For Ti3CN2 (P-3m1), we look for the biaxial strain in the (0001) plane that gives a density of 5.38 g/cm³ within 0.01 g/cm³, using LDA calculations in VASP 6.6.1. Runs are possible only at 0, +0.5, +1 and +1.5 %, and the search therefore stays within this set.

At 0 %, the first calculation yields 5.45 g/cm³. The current value is too high. Since stretching a crystal usually lowers its density, the search moves to +1 %, which gives 5.38 g/cm³. The result meets the target of 5.38 g/cm³ within the tolerance, so the search stops here.